# Dependence of the formation energy of LuYF6 (Fm-3m) on share of F replaced by Cl

At which share of F replaced by Cl does the formation energy of LuYF6 (Fm-3m) equal −3.8338 eV/atom, within 0.0900 eV/atom? PET-MAD-S 1.6 calculations in UPET 0.3.1 are used to answer this. Runs are available at 0, 33.3, 50, 83.3 and 100 % and at no intermediate or further settings.

At 100 %, the first calculation gives −2.5448 eV/atom. With the first run at the edge of the range giving too high a value, the search could only move in one direction. 50 % was therefore used next and gave −3.4700 eV/atom.

The straight line through the two most recent results crosses the target at about 30 %. At 33.3 %, the nearest setting available, the result is −3.7968 eV/atom. This meets the target within the tolerance. The search stops here, with three runs made in total.